The task for TiAl (WC type) is to find the pressure that brings its density of states near the Fermi level to 1.20 states/eV per atom, within 0.01 states/eV per atom, using PBEsol calculations in VASP. Only 0, 4, 8 and 12 GPa are available as settings for the runs.

A first run is made at 0 GPa and gives 1.24 states/eV per atom.

With the starting run at the edge of the range and its value too high, all remaining candidates lie on one side. Result for 4 GPa: 1.20 states/eV per atom. That is within tolerance, so the search stops here.